Question: which thickness of a hydrogen-capped film with (11-20) faces brings the band gap of Si3Ge (P3m1) to 2.9 eV, within 0.1 eV? We use PBE0@PBE calculations in GPAW 26.7.0 to find out. Structure relaxation was a separate step. It used another method, LDA. Pick the setting from this list: 3.8, 5.8, 7.7 and 9.6 Å. Other values cannot be run.

First we calculate at 9.6 Å. This gives 2.6 eV. Our first run took an end setting. The value came out too low. So we can only move in one direction. We try 5.8 Å and get 3.5 eV.

The results at 5.8 Å and 9.6 Å bracket the target. Next we run at 7.7 Å, between the two. It gives 2.9 eV. The result is within the tolerance. The search is done.